Among 11 crystals of space group Fd-3m that contain oxygen we look for a crystal whose minimum direct gap is 4.2 eV to within 0.1 eV. Each candidate is calculated separately with PBE, using SIESTA. Earlier calculations give the following values of volume per atom for the candidates.

```
candidate  volume per atom (Å³)
La2Sn2O7                 14.649
La2Pt2O7                 13.621
Sc2Sn2O7                 12.294
In2Ge2O7                 11.213
Lu2Ge2O7                 11.342
Co3O4                     9.562
CsAlO2                   17.403
Lu2Zr2O7                 13.120
Ta2Pb2O7                 14.464
Ga2Ge2O7                 10.194
TiO2                     24.525
```

Earlier results for crystals of space group Fd-3m that contain oxygen show that those with a larger volume per atom mostly have a larger minimum direct gap. This guides the choice of candidates.

The first candidate is Lu2Zr2O7. Its minimum direct gap comes out as 2.4 eV.

The last value is too low. Choosing a larger volume per atom leads to CsAlO2, with a volume per atom of 17.403 Å³, which gives 4.2 eV.

This matches the target of 4.2 eV within the tolerance. The crystal sought has been found.